Using MACE 0.3.16 at the MACE-MPA-0 level, we searched for the biaxial strain in the (11-20) plane giving ZnS (P6_3mc) a strain normal to the plane of 2.07 %, within 0.20 %. Only -2.4, -1.2, +1.2 and +2.4 % can be used as settings for the runs.

The run at +1.2 % comes out at -0.94 %. Because a crystal that is stretched in a plane usually gets thinner across it, a result that is too low calls for a move towards -1.2 %. That run gives 1.05 %. A straight line through the last two runs reaches the target at about -2.4 %. The nearest available setting is -2.4 %, which gives 2.21 %. Close enough to 2.07 %, so the search is complete.